Which of 15 crystals that contain magnesium has an elastic constant C11 of 95.0 GPa, within 4.0 GPa? The elastic constant C11 is calculated for one candidate at a time, with PBE+D3(BJ) in VASP.

Values of the mean nearest-neighbour distance from earlier calculations are given below for all candidates.

| candidate | mean nearest-neighbour distance (Å) |
|---|---|
| MgI2 (CdI2 type) | 2.91 |
| MgSn2PbO4 (I4mm) | 2.10 |
| MgTe (zinc blende) | 2.78 |
| Li2MgO2 (P-3m1) | 1.95 |
| Mg2PCl (R3m) | 2.45 |
| Mg2SiSe6S (R3) | 2.33 |
| MgCl2 (CdI2 type) | 2.50 |
| MgAl2Se2S2 (R-3m) | 2.30 |
| MgTe (rock salt) | 2.94 |
| Mg2BrCl3 (P3m1) | 2.53 |
| MgHgI4 (P-4m2) | 2.79 |
| NaMgF3 (cubic perovskite) | 2.12 |
| MgPbO2 (P4mm) | 2.11 |
| Mg2PI (R3m) | 2.53 |
| KMgF3 (cubic perovskite) | 2.17 |

A trend known from earlier results for crystals that contain magnesium was used: a larger mean nearest-neighbour distance mostly goes with a lower elastic constant C11.

1. The first candidate is NaMgF3, and its elastic constant C11 comes out as 156.9 GPa.
2. Since the value is too high, a candidate with a larger mean nearest-neighbour distance is chosen. MgCl2 (2.50 Å) gives 73.4 GPa.
3. A straight line through the last two results puts the target at a mean nearest-neighbour distance of about 2.40 Å. Of the remaining candidates, Mg2PCl comes closest with 2.45 Å, and it gives 77.0 GPa.
4. A crystal with a smaller mean nearest-neighbour distance is required, as the last value is too low. Mg2SiSe6S, whose mean nearest-neighbour distance is 2.33 Å, yields 89.2 GPa.
5. The straight line through the two latest results indicates a mean nearest-neighbour distance of about 2.27 Å. Among those left, MgAl2Se2S2, at 2.30 Å, is nearest. It yields 97.5 GPa.

The target of 95.0 GPa is matched within the tolerance by this crystal, and the search was closed after five runs.